Which biaxial strain in the (0001) plane gives Li3P (P6_3/mmc) the wanted band gap

For Li3P (P6_3/mmc), the biaxial strain in the (0001) plane that gives a band gap of 0.82 eV, within 0.01 eV, is sought here with PBE in FLEUR MaX-R8.1. Relaxation of the structures had been done with PBEsol in advance. The accessible settings are limited to 0, +1, +2 and +3 %, and no intermediate values can be run.

The search starts at 0 %, which gives 0.72 eV.

Because the opening run used the extreme setting and fell short of the target, the remaining options all lie on one side of it. Next in line is +2 %, with a result of 0.81 eV.

This meets the target of 0.82 eV within the tolerance, and no further runs are needed after two runs.